Which strain along [001] under uniaxial stress gives SrSe (rock salt) a volume per atom of 30.435 Å³, within 0.060 Å³? Runs with PBE+D3(BJ) in ABINIT are carried out until this is settled. Calculations can be carried out only at the following settings: -2.4, -1.2, 0, +1.2 and +2.4 %.

At 0 %, the calculation yields 29.883 Å³. Because the current value is too low and stretching a crystal usually gives it more volume, the setting is moved accordingly. The run at +1.2 % gives 30.163 Å³. A linear estimate from the last two runs places the target near +2.4 %. We therefore run at +2.4 %, the closest setting available, and obtain 30.445 Å³. Since this is within the tolerance, the search is complete.